**Minimum direct gap of crystals that contain zinc: selection of a candidate**

This section searches 13 crystals that contain zinc for a minimum direct gap of 2.119 eV, with a tolerance of 0.100 eV. The minimum direct gap of each candidate is computed in turn with VASP at the LAK level. Structural relaxation had been carried out beforehand with PBEsol.

Each candidate is listed below with its known mean atomic mass.

| candidate | structure | mean atomic mass (u) |
|---|---|---|
| ZnPbTe2 | P-4m2 | 132 |
| Zn2CdHgTe4 | P3m1 | 119 |
| KZnAs | P6_3/mmc | 60 |
| ZnSnO3 | C2/m | 46 |
| InGaZnO4 | R3m | 45 |
| Zn3Cd2O5 | R3m | 50 |
| ZnS | wurtzite | 49 |
| MgZnSi2N4 | P2_1 | 25 |
| MgZn2O3 | P6_3mc | 34 |
| Mg3ZnO4 | Cmmm | 25 |
| Zn2SeS | R3m | 60 |
| Mg2Zn3O5 | R3m | 32 |
| ZnSe | P6_3mc | 72 |

The choice was guided by earlier results for crystals that contain zinc, in which a higher mean atomic mass mostly comes with a smaller minimum direct gap.

The search begins with Zn3Cd2O5, which gives 0.544 eV. The value is under the target. Next is MgZnSi2N4, whose mean atomic mass is lower, at 25 u. The result is 4.977 eV. A straight line through the last two results puts the target at a mean atomic mass of about 41 u. Of the crystals left, InGaZnO4 comes nearest, at 45 u, and gives 1.955 eV. Too low a value calls for a lower mean atomic mass. The next candidate, MgZn2O3 with 34 u, gives 2.077 eV. With this result the search is complete: this crystal is the one required.